# Choice of pressure for a required maximum zone-centre phonon frequency without LO shift in SiC (P6_3/mmc)

Task: find the pressure at which the maximum zone-centre phonon frequency without LO shift of SiC (P6_3/mmc) reaches 1037.1 cm⁻¹, within 2.0 cm⁻¹. Calculations use r2SCAN+rVV10 in VASP. The calculations cover 0, 2, 4 and 8 GPa. No other settings are available.

The first run is at 4 GPa. It gives 1049.2 cm⁻¹.

That is too high. One run does not show which way to go, so a second run is made at 2 GPa. It gives 1037.4 cm⁻¹.

This is within the tolerance. The search ends after two runs.